Crystals of three elements screened for effective electron mass

Goal: find, among 12 crystals of three elements, a crystal whose effective electron mass is within 0.020 mₑ of 0.515 mₑ. The effective electron mass of each candidate is calculated separately with PBEsol+D3(BJ) in GPAW. For each candidate, the band gap is known from earlier calculations:

\begin{tabular}{lrr}
\hline
candidate & structure & band gap (eV) \\
\hline
ZnSiN2 & R3m & 0.8 \\
LiGaO2 & R-3m & 3.9 \\
ZnHgS2 & P-4m2 & 0.6 \\
AlGa2P3 & P3m1 & 1.4 \\
Na3Li5O4 & P-43m & 3.6 \\
Na3ClO & Pm-3m & 2.2 \\
NaLiS2 & P3m1 & 1.0 \\
NaSbF6 & R-3 & 5.3 \\
Mg2SiO4 & spinel & 5.1 \\
B4PN3 & P-6m2 & 0.4 \\
Zn3BeS4 & P3m1 & 2.7 \\
Na3LiO2 & Pn-3m & 2.6 \\
\hline
\end{tabular}

For crystals of three elements, earlier results indicate that the effective electron mass is mostly larger where the band gap is larger. The choice of candidates follows this trend.

Candidate 1, Na3LiO2, yields 0.380 mₑ. Since the value is below the target, the next candidate has a larger band gap: Na3Li5O4 at 3.6 eV, giving 0.503 mₑ. This value matches the target of 0.515 mₑ within the tolerance, so the search ends with this crystal.